We want to find the biaxial strain in the plane normal to [001] at which YN (rock salt) has a volume per atom of 14.09 Å³, to within 0.04 Å³. The calculations use LDA in the unnamed plane-wave code. Only the settings -3, -2.5, -2, -1.5, -1, 0, +0.5, +1.5, +2, +2.5 and +3 % can actually be computed here.

Starting at -1 %, we obtain 13.78 Å³. The current value is too low. From physics, stretching a crystal usually gives it more volume, so the search moves on to 0 %. The result is 14.00 Å³.

A linear estimate from the last two points puts the target near +0.41 %, so we run at +0.5 %, the closest setting, and get 14.10 Å³. This lands close enough to 14.09 Å³, and we stop.